**Crystals of four elements: selection by volume per atom**

For 13 crystals of four elements, the question is which one reaches a volume per atom of 9.772 Å³ within 0.600 Å³. One candidate after another is calculated with PBEsol, using Quantum ESPRESSO 7.5.

Listed below is the mean atomic mass of each candidate, known before the search.

```
candidate	structure	mean atomic mass (u)
AlGaAsN	Pmm2	46.41
Zr2HfTiO8	I-4	44.73
NiPd2RuSi4	Pm	60.62
Ga3InCd2O8	R-3m	48.34
MgZnCd2S4	P3m1	55.34
Cs2Pd2PtSe4	Fmmm	109.96
LaRu3SiGe	P-6c2	90.47
Al2In5As6P	Imm2	79.18
MnCoNiPt	Imma	91.91
ZnPtTeSe	P4/mmm	116.76
Al5BP3N3	Cm	23.39
La2VMoN4	P-6m2	60.09
TiMoCN	R3m	42.46
```

Guided by earlier results for crystals of four elements, in which a higher mean atomic mass mostly came with a larger volume per atom, the search picks its candidates accordingly.

1. The first candidate is ZnPtTeSe, with a calculated volume per atom of 19.905 Å³.
2. Since the result exceeds the target, the next candidate is La2VMoN4, with a lower mean atomic mass of 60.09 u. Its result is 12.095 Å³.
3. According to a linear estimate from the last two results, the target corresponds to a mean atomic mass of about 43.23 u. The nearest remaining candidate is TiMoCN, at 42.46 u, which yields 9.783 Å³.

This crystal is therefore the one sought, and the search ends.